At what strain along [0001] under uniaxial stress does the density of ThAl2 (P6/mmm) come to 6.908 g/cm³, within 0.005 g/cm³? Calculations with PBEsol in VASP answer this. The computed data cover only the settings -1.2, 0, +1.2 and +2.4 %.

A first calculation at 0 % yields 6.941 g/cm³. With the current value too high, the search moves to +1.2 %, because stretching a crystal usually lowers its density. This setting gives 6.905 g/cm³.

This meets the target within the tolerance and concludes the search. The exact target of 6.908 g/cm³ corresponds, by interpolation, to about +1.10 %.